Density of InCuSe2 (I-42d) as a function of biaxial strain in the (110) plane

Calculations with r2SCAN0 in VASP are used to locate the biaxial strain in the (110) plane at which the density of InCuSe2 (I-42d) equals 5.677 g/cm³ to within 0.008 g/cm³. Runs are available only at 0, +0.8, +1.6 and +2.4 %.

The first run, at 0 %, gives 5.718 g/cm³.

The result so far is too high. Since stretching a crystal usually lowers its density, the next run uses +1.6 %, which gives 5.622 g/cm³.

A straight line through the last two runs reaches the target at about +0.68 %. The nearest available setting, +0.8 %, gives 5.672 g/cm³.

The result matches the target of 5.677 g/cm³ within the tolerance, so the search stops after three runs.

The runs described above are summarized below in chronological order.

| strain (%) | density (g/cm³) |
|---|---|
| 0 | 5.718 |
| 1.6 | 5.622 |
| 0.8 | 5.672 |